Search over the thickness of a film with (010) faces for a target density of states near the Fermi level of Hf4CN (Cmmm)

I wanted to know at which thickness of a film with (010) faces the density of states near the Fermi level of Hf4CN (Cmmm) would come to 0.60 states/eV per atom, within 0.02 states/eV per atom. This was worked out with PBEsol calculations in VASP. Calculations could be done only for the settings 3.8, 7.5, 11.3 and 15.1 Å, and no values between or beyond these were available.

I started at 7.5 Å, which gave 0.81 states/eV per atom. The value was above the target. Since one run could not show the direction, a second run was made at 11.3 Å, which gave 0.71 states/eV per atom. Moving in the same direction, the next run was made at 15.1 Å, further on than before. It gave 0.60 states/eV per atom. This result was close enough to the target of 0.60 states/eV per atom, and the search was stopped after three runs.